This example searches 11 crystals of space group I4mm for a Fermi velocity of 1.8 ×10⁵ m/s, within 0.1 ×10⁵ m/s. Using VASP with PBE, we calculate the candidates one by one. For each candidate, the volume per atom is known from earlier calculations:

```
candidate  volume per atom (Å³)
PtWGe                      16.1
VWGe                       14.7
WSiGe                      14.6
CoNiMo                     12.4
TiAlIr                     15.1
AlCoNi                     11.6
CuSnO2                     16.2
NiCuRu                     12.3
SnP                        22.7
TiAlCu                     14.6
FeNiPt                     13.0
```

For crystals of space group I4mm, a larger volume per atom has mostly gone together with a higher Fermi velocity in earlier results. We use this to decide which candidate to try.

1. First we calculate FeNiPt and obtain 2.9 ×10⁵ m/s.
2. This is above the target. A smaller volume per atom should help. AlCoNi has a volume per atom of 11.6 Å³, and its result is 1.8 ×10⁵ m/s.

This matches the target within the tolerance, so this crystal is the one we were looking for.